**Screening crystals that contain nitrogen by Young's modulus**

Target: a Young's modulus of 298.6 GPa, give or take 10.0 GPa. Candidates: 12 crystals that contain nitrogen. Method: PET-OMAD-S in UPET 0.3.1, one crystal per run. Earlier calculations give the formation energy for each candidate, as follows.

| candidate | structure | formation energy (eV/atom) |
|---|---|---|
| ZrHf3CN3 | Pm | -1.650 |
| ScInN2 | R3m | -0.867 |
| Hf3NbN4 | Cmmm | -1.756 |
| YSc4In2N7 | R3m | -1.387 |
| Hf2NbMoN4 | P-6m2 | -1.346 |
| HfTa3CN3 | Pm-3m | -1.213 |
| AlIn3N4 | Pm | -0.339 |
| Ta5WN6 | Cm | -1.152 |
| YAl2InN4 | P2/m | -0.970 |
| YSc3Al3In2N9 | P31m | -1.233 |
| CuSbN2 | I-42d | 0.490 |
| ZrHfN2 | P3m1 | -1.924 |

For crystals that contain nitrogen, earlier results point one way: a higher formation energy mostly comes with a lower Young's modulus. The choice of candidate follows this. Hf3NbN4 first. Its Young's modulus is 381.3 GPa. Too high, so we go to a higher formation energy: YSc3Al3In2N9 (-1.233 eV/atom), which gives 310.4 GPa. Join the last two results with a straight line and the target falls at a formation energy near -1.146 eV/atom. We take Ta5WN6, with -1.152 eV/atom, and get 441.4 GPa. Ta5WN6 moves us away from the target instead of toward it. The formation energy alone does not settle it. We go on searching. Since that is too high, we pick a crystal with a higher formation energy, namely AlIn3N4 at -0.339 eV/atom. It gives 164.7 GPa. A straight line through the last two results puts the target at a formation energy of about -0.732 eV/atom. Of the candidates left, ScInN2 comes nearest, at -0.867 eV/atom, and gives 121.9 GPa. ScInN2 went the wrong way, against the rule of thumb. The formation energy does not decide everything. We continue. Since that is too low, we pick a crystal with a lower formation energy, namely YAl2InN4 at -0.970 eV/atom. It gives 302.0 GPa. That settles it. This crystal is the one looked for.